## Search for a target electron mean free path at 300 K among crystals that contain antimony

I go through 12 crystals that contain antimony one by one, calculating the electron mean free path at 300 K with r2SCAN in the unnamed code, until one is within 0.4 nm of 6.8 nm.

I collect the Fermi velocity of each candidate from earlier calculations in the table below.

```
candidate     structure  mean Fermi velocity (×10⁵ m/s)
InCu2Sb           P-6m2                            10.2
Mo2SbP            P-6m2                             5.0
InNiSb     half-Heusler                             7.6
MoSb            WC type                             5.6
Cu2SnSb           P-6m2                             8.7
SnSb          rock salt                            14.5
Mo2SbAs           P-6m2                             5.1
Al2SbP             R-3m                             8.9
SnSb               I4mm                            13.2
Ir2Sb      antifluorite                            10.4
ZnNiSb     half-Heusler                             8.9
NiAuSnSb           P3m1                             7.3
```

In earlier results for crystals that contain antimony, Fermi velocities and electron mean free paths at 300 K mostly rise together, a higher Fermi velocity with a longer electron mean free path at 300 K. That guides which candidate I try.

For InCu2Sb, the first candidate, the electron mean free path at 300 K is 15.8 nm.

Too high, so next a crystal with a lower Fermi velocity: Mo2SbP, at 5.0 ×10⁵ m/s. It gives 4.9 nm.

Linear estimate: a Fermi velocity of about 5.9 ×10⁵ m/s. Among the remaining crystals MoSb comes closest at 5.6 ×10⁵ m/s. It gives 7.7 nm.

The linear estimate from the last two results is a Fermi velocity of roughly 5.4 ×10⁵ m/s. The closest remaining candidate is Mo2SbAs, at 5.1 ×10⁵ m/s. Result: 6.6 nm.

This is the crystal I was looking for, and the search ends after four runs.